## Screening crystals of space group P4/mmm by transverse speed of sound

We look for a crystal with a transverse speed of sound of 1.6 km/s within 0.1 km/s among 11 crystals of space group P4/mmm. Each candidate gets its own PBE calculation in VASP.

Each candidate comes with a known mean atomic mass, listed below.

```
candidate   mean atomic mass (u)
Li4PbSe2I2                  71.9
CsCaIBr2                    91.9
SnPbTeS                    121.4
NaLaHf2O6                   61.5
YInN2                       57.9
TaNbRu2                    119.0
CaZrSO2                     39.1
TiAl2Ag                     52.4
ZrAlC2                      35.6
MgSnSe2                     75.2
RbKIBr                      82.8
```

To choose candidates, we use a trend from earlier results: among crystals of space group P4/mmm, a higher mean atomic mass mostly comes with a lower transverse speed of sound.

CaZrSO2 comes first. Its transverse speed of sound is 4.1 km/s.

We need a higher mean atomic mass and take CsCaIBr2, with 91.9 u. It returns 1.6 km/s.

The result satisfies the target 1.6 km/s, so the search ends here. It takes two runs.